## Isotropic strain needed for a chosen shortest interatomic distance in Y (hcp)

We look for the isotropic strain at which Y (hcp) has a shortest interatomic distance of 3.738 Å. A deviation of up to 0.005 Å is accepted. Each run is a PBE calculation with the unnamed plane-wave code. Runs are only possible at -5.91, -1.4, 0, +4.95 and +5.32 %.

The search begins at 0 %, with a result of 3.547 Å. The search stands at a value that is too low. It is known that stretching the lattice lengthens the bonds. Following that, the next setting is +5.32 %. It gives 3.735 Å. That is close enough to 3.738 Å. We stop after two runs.